For WTeS (R3m), we search for the biaxial strain in the (0001) plane that gives a volume per atom of 21.22 Å³ within 0.02 Å³, using rev-vdW-DF2 in Quantum ESPRESSO. The data set contains runs at -1.5, -1, -0.5 and 0 % only.

The search begins at -1.5 %, which gives 21.06 Å³.

The value so far is too low. Since stretching a crystal usually gives it more volume, the search moves to -1 %, which gives 21.21 Å³. The target, 21.22 Å³, is reached within the tolerance, and the search stops.